Wanted is the biaxial strain in the (10-10) plane at which the in-plane stress of Mn4HgPb (P-6m2) comes to 2.0 GPa, give or take 0.3 GPa. The answer comes from calculations with PBEsol in VASP. Results can be obtained at -2.4, -1.2, +1.2 and +2.4 % only.

At -1.2 %, the first calculation gives -1.7 GPa. So far the value is too low. It is known that more stretching needs more tensile stress. This points to +2.4 % as the next setting. The result is 3.4 GPa. A linear estimate from the last two runs puts the target at about +1.4 %. The closest setting on offer is +1.2 %. It gives 1.8 GPa. This matches the target of 2.0 GPa within the tolerance. The search stops here.